Screening crystals that contain tin for a given band gap

Which of 13 crystals that contain tin has a band gap of 1.35 eV, within 0.10 eV? We answer this by calculating the band gap of one candidate after another with RPBE in SIESTA. Values of formation energy for all candidates, known from earlier calculations, are collected in the table below.

| candidate | structure | formation energy (eV/atom) |
|---|---|---|
| HfSi2SnO8 | Pmmm | −2.050 |
| HfSnO4 | P-4m2 | −2.292 |
| HfSiSnO6 | P2 | −2.291 |
| Li2AgSn | F-43m | −0.339 |
| Si2SnO6 | C2 | −2.074 |
| Hf2Sn3O10 | R-3m | −1.983 |
| HfSi2SnO8 | Immm | −2.262 |
| Cd3SnSe2S2 | P3m1 | −0.566 |
| SiSn | C2/c | 0.116 |
| SnPbSO2 | P4/mmm | −0.716 |
| CuAg2Sn | Pmmn | 0.059 |
| CuAg2Sn | P3m1 | 0.173 |
| Si2GeSnO8 | Pmmm | −1.622 |

For crystals that contain tin, earlier results indicate that the band gap is mostly smaller where the formation energy is higher. This trend guides the search. The calculation begins with Li2AgSn and yields 0.00 eV. This is below the target, so a crystal with a lower formation energy is next: Si2GeSnO8, with −1.622 eV/atom. It gives 1.20 eV. The linear estimate from the last two results places the target near a formation energy of −1.782 eV/atom. The closest remaining candidate is Hf2Sn3O10, at −1.983 eV/atom, which yields 0.68 eV. The value for Hf2Sn3O10 lies further from the target than expected from the formation energy. This shows that the formation energy is not all that counts. The search proceeds. Being below the target, the result calls for a lower formation energy. The next candidate, HfSnO4 at −2.292 eV/atom, gives 1.47 eV. Linear estimation from the last two results points to a formation energy of about −2.245 eV/atom. We take HfSi2SnO8 (Immm), whose formation energy of −2.262 eV/atom is the closest available, and obtain 1.82 eV. The result for HfSi2SnO8 (Immm) does not follow the expected trend and moves away from the target. The formation energy is therefore not the sole influence, and further candidates are calculated. Being above the target, the result calls for a higher formation energy. The next candidate, HfSi2SnO8 (Pmmm) at −2.050 eV/atom, gives 1.32 eV. It is the crystal that was looked for, and the search ends here.